### Screening films with (010) faces for a target ionisation energy

Which of these 8 films with (010) faces has an ionisation energy of 4.6 eV, within 0.1 eV? I calculated the ionisation energy one candidate at a time with PBEsol in the unnamed code.

Earlier calculations give the band gap of every candidate, listed below.

<table>
<tr><th>candidate</th><th>crystal structure</th><th>film</th><th>band gap (eV)</th></tr>
<tr><td>InI(010)</td><td>–</td><td>12 Å, In at the surface</td><td>1.3</td></tr>
<tr><td>Sc3GaIn2N6(010)</td><td>C2/m</td><td>14.4 Å</td><td>0.7</td></tr>
<tr><td>Al2GaAsP2(010)</td><td>Imm2</td><td>7.8 Å</td><td>1.1</td></tr>
<tr><td>MgVO3(010)</td><td>Cmcm</td><td>5.1 Å</td><td>0.8</td></tr>
<tr><td>NaLi2Sc3N3Cl3(010)</td><td>Cm</td><td>10.0 Å</td><td>2.5</td></tr>
<tr><td>ZrGeO4(010)</td><td>Cmmm</td><td>13.4 Å</td><td>1.3</td></tr>
<tr><td>Ba3IrO6(010)</td><td>C2/m</td><td>6.0 Å</td><td>0.2</td></tr>
<tr><td>ScTaO4(010)</td><td>P2/c</td><td>5.7 Å</td><td>4.1</td></tr>
</table>

The choice leans on earlier results for films with (010) faces, where a larger band gap has mostly meant a higher ionisation energy.

Candidate 1 is ScTaO4(010), with an ionisation energy of 7.3 eV. Too high. Going to a smaller band gap, I picked InI(010) (1.3 eV), which gives 4.6 eV. So this crystal is the one, and no further candidates need checking.